This entry finds the pressure at which the minimum direct gap of ZnSO4 (F-43m) reaches 6.81 eV, within 0.03 eV. Calculations with HSE06@PBE in GPAW 26.7.0 supply each value. The geometries rest on a prior relaxation with PBE, a different method from the one used for the values. Runs are possible at 0, 1.5, 3, 4.5 and 6 GPa only.

At 0 GPa, the first calculation gives 6.22 eV.

The first result, from a setting at the end of the range, lies below the target. The remaining settings all lie on one side, and the search picks 1.5 GPa from them. This run returns 6.40 eV.

A straight line through the two latest results meets the target near 4.9 GPa. The closest available setting is 4.5 GPa, which gives 6.70 eV.

A straight line through the last two runs reaches the target at about 5.6 GPa. The nearest available setting is 6 GPa, and it gives 6.83 eV.

This meets the target of 6.81 eV within the tolerance, so no further run follows.